Search among crystals that contain oxygen for a crystal with a prescribed band gap

Among 11 crystals that contain oxygen, one with a band gap of 4.20 eV, within 0.10 eV, was sought. The band gap was calculated for one candidate at a time with SIESTA at the revPBE+D3 level. From earlier calculations, the following values of mean nearest-neighbour distance are available for the candidates.

```
candidate        mean nearest-neighbour distance (Å)
Al4GeO8 (C2/m)                                1.8136
Ga4GeO8 (C2/m)                                1.8861
Na2CO3 (C2/m)                                 1.6968
In4GeO8 (C2/m)                                2.0490
CdSnO2 (P4/nmm)                               2.2630
Al3GaO6 (Cm)                                  1.8279
ZnO (wurtzite)                                2.0020
ZnSnO2 (P4/nmm)                               2.1058
Li2CO3 (P6_3/m)                               1.5432
AlGa3O6 (Cm)                                  1.8779
MgZnSi2O6 (R3)                                1.8470
```

For crystals that contain oxygen, it was found earlier that the band gap is mostly smaller where the mean nearest-neighbour distance is larger. This trend is used in selecting candidates.

The first candidate was In4GeO8, for which a band gap of 0.83 eV was obtained.

A result below the target was obtained, so Li2CO3 was selected, having a smaller mean nearest-neighbour distance of 1.5432 Å. The calculation gave 5.04 eV.

Drawing a straight line through the previous two results pointed to a mean nearest-neighbour distance of about 1.6441 Å. Among those left, Na2CO3 (1.6968 Å) was closest. Its result was 4.16 eV.

This crystal meets the tolerance and is recorded as the result of the search, which required three runs.